### Ag (hcp): the thickness of a film with (0001) faces that gives the wanted mean nearest-neighbour distance

Calculations with EAM in LAMMPS 22 Jul 2025 are used to find the thickness of a film with (0001) faces at which Ag (hcp) has a mean nearest-neighbour distance of 2.8493 Å, to within 0.0008 Å. No settings other than 4.7, 7.1, 9.5 and 11.8 Å were considered in the runs.

The first calculation, at 7.1 Å, results in 2.8476 Å. Too low a value is obtained, so a second run is made at 11.8 Å to establish the direction. The result is 2.8543 Å. The target lies between the results at 7.1 Å and 11.8 Å, so 9.5 Å, which lies between them, is tried next. It gives 2.8496 Å. This is within the tolerance, and the search is ended.

All runs described above are listed below in the order in which they were made.

```
thickness (Å),mean nearest-neighbour distance (Å)
7.1,2.8476
11.8,2.8543
9.5,2.8496
```